Target: a volume per atom of 23.67 Å³ ± 0.10 Å³ for KLuS2 (R-3m). The setting varied is biaxial strain in the (10-10) plane, and each run is an r2SCAN calculation in the unnamed plane-wave code. The available settings are limited to -3, -1.5, 0, +1.5 and +3 %.

The search begins at 0 %, which yields 24.69 Å³. The value so far is too high. Since stretching a crystal usually gives it more volume, the next run used −1.5 %, which gave 24.16 Å³. A straight line through the last two runs reaches the target at about −2.9 %. The nearest available setting is −3 %, which gives 23.63 Å³. The result falls within the tolerance, which completes the search.